**Search among crystals that contain chlorine for a crystal with a prescribed effective hole mass**

Among 13 crystals that contain chlorine, we searched for one with an effective hole mass of 1.31 mₑ, within 0.06 mₑ, calculating one candidate at a time with GPAW at the PBE level. The band gap of each candidate is known from earlier calculations and is listed in the following table.

| candidate | band gap (eV) |
|---|---|
| K3BrCl2 (P-3m1) | 4.5 |
| Li4Br3Cl (Pm-3m) | 5.2 |
| Cs2Pb2Br3Cl3 (P-4m2) | 1.9 |
| Sr2P2CCl2 (C2/m) | 1.6 |
| Ba4H3Cl4F (I-42m) | 3.8 |
| NaCl (CsCl type) | 4.0 |
| Sr2Bi2BrClO4 (Amm2) | 3.3 |
| LiAg3Br2Cl2 (P4mm) | 0.8 |
| Li3AgCl4 (Pm-3m) | 1.7 |
| Cs2Sn2I3Cl3 (Pmmm) | 0.3 |
| Ag2ICl (R-3m) | 0.6 |
| NaSnBr2Cl (P4/mmm) | 0.5 |
| Cs2SnICl5 (I4mm) | 1.7 |

For crystals that contain chlorine, earlier results indicate that the effective hole mass is mostly larger where the band gap is larger. We use this to guide the choice.

1. For the first candidate, LiAg3Br2Cl2, the calculation gives 0.57 mₑ.
2. Being too low, this led us to a candidate with a larger band gap, namely Cs2Pb2Br3Cl3 (1.9 eV), for which the calculation gives 0.19 mₑ.
3. This result for Cs2Pb2Br3Cl3 goes against the rule of thumb, moving away from the target, and so the band gap cannot be all that matters. Since the result falls short of the target, we moved to a larger band gap and calculated K3BrCl2 (4.5 eV), obtaining 1.41 mₑ.
4. On a linear estimate, the target should be met at a band gap near 4.3 eV. NaCl, with a band gap of 4.0 eV, is the nearest of the remaining crystals and gives 1.31 mₑ.

As this value agrees with 1.31 mₑ within the tolerance, this is the crystal sought, and the search ends here.